The pressure is sought at which the lattice parameter c of TiPbSO2 (P4mm) comes to 4.710 Å, within 0.050 Å. The lattice parameter c is calculated with PET-MAD-S 1.6 in UPET 0.3.1. The admissible settings are 0, 5, 10 and 20 GPa, and no others.

Starting at 0 GPa: 5.734 Å. It is known that pressure usually shortens the lattice parameters. With the value too high, the search moves to 10 GPa, which gives 4.953 Å. Continuing in the same direction, to 20 GPa: 4.739 Å. This is within the tolerance, and the search ends.